Tuning the mean nearest-neighbour distance of Si4GeSn2C5 (Pm) through the strain along [100] under uniaxial stress

To find the strain along [100] under uniaxial stress that gives Si4GeSn2C5 (Pm) a mean nearest-neighbour distance of 1.9766 Å (within 0.0004 Å), I ran VASP with PBE at several settings. The calculations can only be done at -1, -0.5, 0, +0.5 and +1 %, so those are the values to pick from.

At 0 %, the result was 1.9748 Å. The value is too low. From physics, stretching a crystal usually moves its atoms apart. So the next run uses +0.5 %. The result is 1.9768 Å. This lies within the tolerance of the target. The search took two runs. Between the runs, an interpolation puts exactly 1.9766 Å near +0.450 %.